The task is to find the share of Na replaced by Ag giving NaInS2 (R-3m) a density of 6.299 g/cm³, to within 0.100 g/cm³. Runs are done with LDA in CP2K 2026.2. Only the settings 0, 33.3, 66.7 and 100 % are available for runs.

The first run, at 0 %, gives 4.154 g/cm³.

Since the first run, at an extreme setting, came out too low, settings on only one side are left. Next: 33.3 %, giving 4.885 g/cm³.

A linear estimate from the last two runs puts the target near 98 %. We run at 100 %, the closest available setting, and get 6.355 g/cm³.

The target, 6.299 g/cm³, is met within tolerance. Search complete.